The question is which of 11 crystals that contain sulfur has a volume per atom of 14.2 Å³, within 0.5 Å³. The volume per atom is calculated with PBE in CP2K 2026.2, for one candidate at a time.

The table lists each candidate with its mean atomic mass, which is already known.

```
candidate,structure,mean atomic mass (u)
SnPbTeS,R3m,121.4
Si3SO8,C2,20.4
HfVS4,R-3m,59.6
ZrHf2TiS8,P-42m,62.7
MgZnCd2TeS3,Pm,67.3
TeS3,Im-3m,55.9
ZnSn3S4,R-3m,68.7
MnZnSO,P3m1,42.1
Na6InAuS4,R-3,48.2
ZrSnTeS3,P1,72.3
Na2Sb2SeS3,Imm2,58.1
```

Earlier work on crystals that contain sulfur gives a rule. A higher mean atomic mass mostly means a larger volume per atom. The search follows this rule.

First, ZrHf2TiS8 is calculated. The result is 20.1 Å³. The value is too high. So the search moves to a lower mean atomic mass. The next candidate is MnZnSO (42.1 u), which gives 16.8 Å³. A linear estimate from the last two results places the target near a mean atomic mass of 25.9 u. The closest remaining candidate is Si3SO8 (20.4 u). It gives 14.2 Å³. That matches the target. No further crystal needs to be checked.